**Which pressure gives ScNbO4 (P-4m2) the maximum zone-centre phonon frequency without LO shift we want?**

At which pressure does the maximum zone-centre phonon frequency without LO shift of ScNbO4 (P-4m2) reach 682 cm⁻¹, within 2 cm⁻¹? I answer this with PBEsol calculations in VASP 6.6.1. Keep in mind that the calculations cover just 0, 3, 6 and 9 GPa. Values in between were not computed.

I start at 0 GPa and get 659 cm⁻¹. Because the first setting was already the last one available in its direction, a value that is too low leaves me with one side to search. I pick 3 GPa and obtain 670 cm⁻¹. I fit a straight line to the last two runs and read off about 6.3 GPa. The run at 6 GPa, the nearest available setting, gives 681 cm⁻¹. This is close enough. The answer is 6 GPa, with 681 cm⁻¹.